# Si3Sn (P-4m2): adjusting the share of Sn replaced by C to reach a given lattice parameter a

Our question concerns Si3Sn (P-4m2): what share of Sn replaced by C brings its lattice parameter a to 3.888 Å, give or take 0.030 Å? To find out, we run PET-OMAD-S calculations in UPET. Only 0, 25, 50, 75 and 100 % are available as settings for the runs, and any answer must be chosen from among them.

A first run at 50 % gives a value of 3.769 Å. The value lies below the target. Since one run does not show the direction, we try 75 % next, which gives 3.616 Å. A linear estimate from the last two runs puts the target at roughly 31 %. The nearest setting available is 25 %, which gives 3.888 Å. That is close enough to the target of 3.888 Å, and the search stops after three runs.